# Finding the biaxial strain in the (111) plane that gives Na3ClO (Pm-3m) a chosen density

At which biaxial strain in the (111) plane does the density of Na3ClO (Pm-3m) reach 2.28 g/cm³, within 0.01 g/cm³? Calculations with PBEsol+D3(BJ) in GPAW answer this. Calculations are available only at the following settings: -2, -1, 0, +1 and +2 %.

Our starting point is 0 %, which gives 2.33 g/cm³. The value so far is too high. Since stretching a crystal usually lowers its density, the next setting should lie on the side this indicates, so we try +1 %. It gives 2.30 g/cm³. A straight line through the last two runs reaches the target at about +1.7 %. The nearest available setting is +2 %, which gives 2.28 g/cm³. With this, the target of 2.28 g/cm³ is met within the tolerance, and the search is complete.